# Pressure needed for the target mean nearest-neighbour distance of TiCo2Mo2Si3 (Cmcm)

At which pressure does the mean nearest-neighbour distance of TiCo2Mo2Si3 (Cmcm) come to 2.3100 Å, within 0.0010 Å? We answer this with PET-MAD-S 1.6 calculations in UPET 0.3.1. Runs are possible only at 0, 2, 4 and 6 GPa.

At 4 GPa, the first run gives 2.3176 Å.

The value so far is too high. Since pressure usually brings the atoms closer together, the next run used 6 GPa, which gave 2.3106 Å.

This is close enough to the target, and the search ends after two runs.